Which of 10 crystals of space group C2 has a band gap of 1.235 eV, within 0.200 eV? We calculated the band gap with PBE+D3(BJ) in CP2K, one candidate at a time. The table below lists the mean nearest-neighbour distance of each candidate from earlier calculations.

| candidate | mean nearest-neighbour distance (Å) |
|---|---|
| SiO2 | 1.6232 |
| SnSiO4 | 1.7721 |
| Bi4Te3O3 | 2.4814 |
| BiSbBr6 | 2.8555 |
| Se2S | 2.2915 |
| SiGeO4 | 1.6861 |
| InTlTe5 | 2.8952 |
| AlB5As3N3 | 1.6358 |
| Ga2In4As5P | 2.5356 |
| Sn9Pb | 3.0536 |

The choice of candidates followed a trend from earlier results for crystals of space group C2. In these, the band gap mostly falls as the mean nearest-neighbour distance rises.

The first candidate is Sn9Pb. Its band gap is 0.000 eV.

To raise the result, we chose BiSbBr6, whose mean nearest-neighbour distance is smaller (2.8555 Å). This gives 2.271 eV.

The linear estimate for the mean nearest-neighbour distance is 2.9459 Å. Among those left, InTlTe5 is closest, at 2.8952 Å. Its value is 0.286 eV.

The search ended without a match. From the results so far and the search rule, the wanted crystal should have a mean nearest-neighbour distance between 2.8555 Å and 2.8952 Å. None of the untried candidates lies in this range. The closest result was that of InTlTe5, with 0.286 eV.